The search covers 12 crystals of four elements. Debye temperature is calculated successively with PET-OMat-S in UPET until a value within 10.00 K of 206.47 K is found. For each candidate, the volume per atom from earlier calculations is listed below.

| candidate | volume per atom (Å³) |
|---|---|
| In4Sb2AsP (Pmm2) | 32.11 |
| Pt2Ru2Si3Ge (Pm) | 14.77 |
| ScZn2CuSe4 (I-42m) | 24.20 |
| Al2NiCu2Rh3 (Fmm2) | 13.11 |
| Cu2GeSe2S (Cmc2_1) | 21.04 |
| Al4In4AsN7 (P3m1) | 14.60 |
| AlGa3P2N2 (P3m1) | 16.03 |
| ZrCo2WO8 (Amm2) | 13.68 |
| MnFe2Ni5Pd4 (Pmm2) | 12.79 |
| ZnCuSeS (P3m1) | 20.47 |
| Sc3AlInN5 (C2/m) | 11.23 |
| Mg4TeSeS2 (P3m1) | 26.59 |

The choice of the next candidate follows a trend seen in earlier results for crystals of four elements: a larger volume per atom mostly comes with a lower Debye temperature. The search starts with Sc3AlInN5, which gives 727.59 K. Since the value is above the target, In4Sb2AsP is chosen for its larger volume per atom (32.11 Å³). Result: 211.93 K. The crystal sought has been found, after two runs.